Locating a crystal with a given formation energy among crystals that contain cobalt

The task is to find, among 14 crystals that contain cobalt, one with a formation energy of -0.44 eV/atom within 0.02 eV/atom. Candidates are calculated one after another using PET-OMat-S in UPET.

The following table gives the mean nearest-neighbour distance for each candidate, as found in earlier calculations.

| candidate | structure | mean nearest-neighbour distance (Å) |
|---|---|---|
| CoNi6PdSi4Ge4 | Cm | 2.336 |
| CoPdSi | half-Heusler | 2.384 |
| TiNb2Co8Mo | P-4m2 | 2.484 |
| Co2NiRu | Cm | 2.508 |
| CoNiSi | P6_3/mmc | 2.321 |
| TiCoRuW | P4mm | 2.587 |
| Al4Co2RhRu | I4/mmm | 2.524 |
| CoNi6Pt | Fm-3m | 2.534 |
| GdCo2Ni3 | Cmmm | 2.488 |
| Co3Cu3Sb2 | Amm2 | 2.556 |
| MnCo3Pt2 | P4/mmm | 2.536 |
| Co4Si3Ge | Im-3m | 2.444 |
| Ga3Fe3Co4Ni2 | P-3m1 | 2.461 |
| MnCoNi2Pd2Pt2 | Pmmm | 2.642 |

For crystals that contain cobalt, previous calculations suggest that the mean nearest-neighbour distance and the formation energy tend to rise together. We choose the next candidate on that basis.

1. For Co4Si3Ge, the first candidate, the calculated formation energy is -0.29 eV/atom.
2. To bring the value down, we pick a crystal with a smaller mean nearest-neighbour distance: CoPdSi, at 2.384 Å. This gives -0.41 eV/atom.
3. A straight line through the last two results puts the target at a mean nearest-neighbour distance of about 2.369 Å. Of the remaining candidates, CoNi6PdSi4Ge4 comes nearest (2.336 Å), and it gives -0.38 eV/atom.
4. This result for CoNi6PdSi4Ge4 goes against the rule of thumb, moving away from the target. The mean nearest-neighbour distance is evidently not the only factor, so the search goes on. To bring the value down, we pick a crystal with a smaller mean nearest-neighbour distance: CoNiSi, at 2.321 Å. This gives -0.44 eV/atom.

That matches the target of -0.44 eV/atom within the tolerance, and the search is complete after four runs.